## Screening of crystals of space group P-3m1 that contain oxygen for a target band gap

This section describes a search among 8 crystals of space group P-3m1 that contain oxygen for a band gap of 2.118 eV (tolerance 0.100 eV). Candidates were calculated sequentially with optB86b-vdW in VASP. Prior to these calculations, the geometries were optimised with PBEsol. Known values of mean atomic mass for the candidates are collected in the table below.

```
candidate	mean atomic mass (u)
Mg2SnO4	33.0
AlGaCu2O4	36.0
Mg2GeO4	26.5
Mg2SiO4	20.1
Mg2TiO4	22.9
Ce2TiO6	47.1
Ce2ZrO6	51.9
Ce2HfO6	61.6
```

Previous results for crystals of space group P-3m1 that contain oxygen show a general tendency for the band gap to be smaller when the mean atomic mass is higher, and candidates were chosen with this in mind.

The calculation for Ce2TiO6, the first candidate, gives 1.052 eV.

Since the result is too low, a candidate with a lower mean atomic mass was selected, namely AlGaCu2O4 (36.0 u), which gives 1.474 eV.

Being below the target, this result points to a lower mean atomic mass. Mg2SnO4, with 33.0 u, was therefore calculated next and gives 2.100 eV.

This crystal is therefore the one sought, and the search ends here.